Which of 11 crystals that contain selenium has a volume per atom of 29.5 Å³, within 0.3 Å³, is examined here with rev-vdW-DF2 in VASP 6.6.1, the volume per atom being calculated for one candidate at a time.

The table below lists the known mean atomic mass of each candidate.

| candidate | mean atomic mass (u) |
|---|---|
| Ge2SeS (Pmn2_1) | 64 |
| Ge2TeSe (P4/mmm) | 88 |
| Mo4Te5SeS2 (P3m1) | 97 |
| Hg3SnTeSe3 (Pm) | 136 |
| Sn2SeS (Pmc2_1) | 87 |
| ZrMoTe2SeS (P3m1) | 92 |
| Ga2Tl2TeSe3 (P3m1) | 114 |
| In2GeBi2Se7 (P-3m1) | 106 |
| TiVPtSe6 (P3m1) | 85 |
| MnSbSe3 (C2/m) | 83 |
| ReMoSe4 (P-6m2) | 100 |

The choice of candidates was guided by earlier results for crystals that contain selenium, according to which those with a higher mean atomic mass mostly show a larger volume per atom.

A value of 26.0 Å³ is found for the first candidate, Sn2SeS. This result is too low, so a crystal with a higher mean atomic mass is taken next: Ga2Tl2TeSe3, with a mean atomic mass of 114 u. It gives 29.3 Å³. This crystal is therefore the one that was sought, and the search was concluded after two runs.